### Biaxial strain in the (001) plane required for a target mean nearest-neighbour distance in NbO2 (C2/m)

We want to find the biaxial strain in the (001) plane that brings the mean nearest-neighbour distance of NbO2 (C2/m) to 1.946 Å, within 0.001 Å. The mean nearest-neighbour distance is calculated with PBE, using VASP. The available settings are limited to 0, +0.75, +1.5 and +2.25 %, and no runs are possible between or beyond them.

A first run at 0 % gives 1.937 Å. With the result too low, the choice of the next setting follows from the fact that stretching a crystal usually moves its atoms apart. Running +0.75 % gives 1.946 Å. That is within the accepted range of the target, so the search finishes here.